Screening films that contain indium by their band gap

The target is a band gap of 0.948 eV, with a tolerance of 0.070 eV. There are 9 films that contain indium to choose from. We calculate them one at a time, with PBEsol in GPAW. For each candidate, the mean nearest-neighbour distance has been calculated before. These values are collected below.

| candidate | crystal structure | film | mean nearest-neighbour distance (Å) |
|---|---|---|---|
| InS(010) | Pnnm | 16.0 Å | 2.549 |
| AlIn3As2P2(010) | Cm | 10.4 Å | 2.473 |
| AlInSbP(11-20) | R3m | 8.5 Å | 2.469 |
| Al2Ga2InAs5(11-20) | R3m | 4.1 Å | 2.428 |
| Al2InP3(010) | Imm2 | 11.9 Å | 2.378 |
| CsInTe3(010) | P2_1/c | 6.6 Å | 2.968 |
| AlInP2(11-20) | P3m1 | 8.0 Å | 2.386 |
| Y2In(11-20) | P6_3/mmc | 8.0 Å | 3.147 |
| AlInCu(110) | Fmmm | 6.6 Å | 2.570 |

For films that contain indium, a larger mean nearest-neighbour distance mostly goes with a smaller band gap. Earlier results show this. It helps us pick the next candidate. The first candidate is InS(010). Its band gap comes out as 0.000 eV. This falls short of the target. Next we look for a smaller mean nearest-neighbour distance. We take Al2InP3(010), whose mean nearest-neighbour distance is 2.378 Å. It yields 1.033 eV. A straight line through the last two results puts the target at a mean nearest-neighbour distance of about 2.392 Å. Of the remaining candidates, AlInP2(11-20) comes nearest (2.386 Å), and it gives 1.692 eV. With AlInP2(11-20), we got further from the target. The rule of thumb did not work here. Other things besides the mean nearest-neighbour distance matter. The search goes on. Being above the target, this points to a crystal with a larger mean nearest-neighbour distance, and AlInSbP(11-20), at 2.469 Å, yields 0.995 eV. This crystal fits. The search is over.